Goal: find the pressure at which the mean nearest-neighbour distance of ZrTa6C7 (R-3m) reaches 2.2247 Å, within 0.0020 Å. Calculations with PET-OMAD-S in UPET 0.3.1. Only 0, 4, 8 and 16 GPa are open for calculation.

The first calculation, at 16 GPa, returns 2.1894 Å. Current result: too low. Because pressure usually brings the atoms closer together, 4 GPa is the setting to try next. The run gives 2.2150 Å. Straight-line estimate: -0.5 GPa. Next run at 0 GPa, the nearest available, returns 2.2246 Å. Close enough to the target of 2.2247 Å. Search finished.